Reaching a target mean nearest-neighbour distance in PbClF (P4/nmm) by adjusting the pressure

We seek the pressure at which PbClF (P4/nmm) has a mean nearest-neighbour distance of 2.7179 Å, to within 0.0020 Å. The answer comes from PBEsol calculations run in CP2K 2026.2. The accessible settings are limited to 0, 1, 2 and 4 GPa.

The initial run is made at 0 GPa and gives 2.7412 Å. The value so far is too high. It is known that pressure usually brings the atoms closer together. The next run therefore uses 1 GPa, which gives 2.7285 Å. Fitting a straight line through the last two runs suggests about 1.8 GPa. At 2 GPa, the nearest available setting, the value is 2.7167 Å. At 2 GPa, the value of 2.7167 Å lies close enough to 2.7179 Å. The search is complete after three runs.